Among 10 crystals that contain magnesium, I search for a band gap of 2.56 eV within 0.10 eV, using r2SCAN in the unnamed plane-wave code for one candidate after another. From earlier calculations, I already have the formation energy for every candidate:

| candidate | formation energy (eV/atom) |
|---|---|
| MgHfAl2O6 (P-3m1) | -3.171 |
| KLuMgH6 (P3m1) | -0.272 |
| MgCo6Si5Ge (P-6m2) | -0.294 |
| Sr2MgPd2 (C2/c) | -0.584 |
| MgCdSn2P4 (I-4) | -0.298 |
| Mg6Zn2GaN (P4/mmm) | 0.073 |
| YMg2TaO6 (P4/mmm) | -2.465 |
| Sr2MgS3 (P-3m1) | -2.153 |
| Mg2ZnCdS4 (P3m1) | -1.272 |
| MgZn2Se3 (Pmm2) | -1.041 |

Earlier results for crystals that contain magnesium show that those with a higher formation energy mostly have a smaller band gap. I used this to choose among the candidates. For Sr2MgS3, the first candidate, I get 2.93 eV. Since the value is above the target, I choose Mg2ZnCdS4, whose formation energy is higher at -1.272 eV/atom. Its result is 2.54 eV. It matches the target of 2.56 eV, so the search ends with this crystal.